We searched among 12 crystals that contain iodine for one with a formation energy of -0.94 eV/atom, within 0.05 eV/atom, calculating the formation energy with PBE in VASP for one candidate at a time.

The table below lists the mean nearest-neighbour distance of each candidate, as known from earlier calculations.

\begin{tabular}{lr}
\hline
candidate & mean nearest-neighbour distance (Å) \\
\hline
Cs3Sb2I9 (P-3m1) & 3.27 \\
Mn2PI (Cm) & 2.53 \\
CsNaHI (P4mm) & 2.72 \\
KI (CsCl type) & 3.76 \\
Ag2ICl (R-3m) & 2.92 \\
CsCaIBr2 (P4/mmm) & 3.17 \\
RbNaHI (P4mm) & 2.68 \\
Cs2MnNiI6 (P-3m1) & 3.07 \\
CsSnI2Cl (Pmmm) & 3.23 \\
CuAg3I4 (P-43m) & 2.73 \\
CsSnI3 (P4/mbm) & 3.34 \\
CsAuI3 (I4/mmm) & 2.99 \\
\hline
\end{tabular}

Earlier results for crystals that contain iodine link a larger mean nearest-neighbour distance to a lower formation energy in most cases, and this tendency served as a guide in choosing among them.

The first candidate, CsNaHI, gives a formation energy of -0.80 eV/atom.

The value exceeds the target, and we therefore selected CuAg3I4, whose mean nearest-neighbour distance of 2.73 Å is larger. Its calculation gives -0.34 eV/atom.

Against the rule of thumb, CuAg3I4 yields a value further from the target, so the mean nearest-neighbour distance alone cannot account for the trend. We continued with the candidates still left. As the value lies above the target, the search continued with CsCaIBr2, which has a larger mean nearest-neighbour distance of 3.17 Å and gives -1.95 eV/atom.

Going by a linear estimate through the last two results, the target lies at a mean nearest-neighbour distance near 2.89 Å. Among the remaining crystals, Ag2ICl is closest with 2.92 Å, and it gives -0.35 eV/atom.

A straight line through the last two results puts the target at a mean nearest-neighbour distance of about 3.01 Å. Of those left, CsAuI3 comes nearest (2.99 Å), and it gives -0.85 eV/atom.

This is above the target, so we turned to a crystal with a larger mean nearest-neighbour distance, namely Cs2MnNiI6 (3.07 Å), which gives -0.92 eV/atom.

This crystal is therefore the one sought, and the search ended after six runs.